One candidate at a time, the minimum direct gap of 11 crystals that contain strontium is calculated with DD-RSH-CAM in VASP until one lies within 0.20 eV of 7.90 eV. Before these calculations, all structures were relaxed with HSE06. Already known for all candidates, the mean atomic mass is listed below.

```
candidate           mean atomic mass (u)
SrPb3O4 (I4mm)                      96.7
SrZrO3 (R-3c)                       45.4
SrNbNO2 (P4mm)                      45.3
SrWS4 (I4_1/a)                      66.6
SrBi2O6 (P-31m)                     66.8
SrWO4 (I4_1/a)                      55.9
Sr2SiO4 (I4/mmm)                    38.2
SrSiAs2 (I-42d)                     66.4
Sr2PbO4 (I4/mmm)                    63.8
SrCu2O2 (I4_1/amd)                  49.3
SrSnO3 (R-3c)                       50.9
```

Guiding the choice is a trend seen in earlier results for crystals that contain strontium, where a higher mean atomic mass mostly goes with a smaller minimum direct gap.

For SrCu2O2, the first candidate, the minimum direct gap comes out as 4.13 eV.

Since the result is below the target, the next candidate has a lower mean atomic mass. The choice is Sr2SiO4 (38.2 u), which gives 7.78 eV.

Here the search stops, since this crystal meets the target within the tolerance.